A chosen band gap for SnS2 (CdI2 type), reached by varying the number of layers

At which number of layers does the band gap of SnS2 (CdI2 type) reach 1.38 eV, within 0.01 eV? Calculations with optB88-vdW in SIESTA should answer this. Relaxation of the structures was done separately, with PBE+D3(BJ). Keep in mind that runs are restricted to 1, 2, 3 and 4 layers.

A first run at 4 layers comes out at 1.31 eV. Too low on the first run, at the edge of the range. Only one direction is left to search. With 3 layers, the result is 1.39 eV. That is within the tolerance, so the search stops here.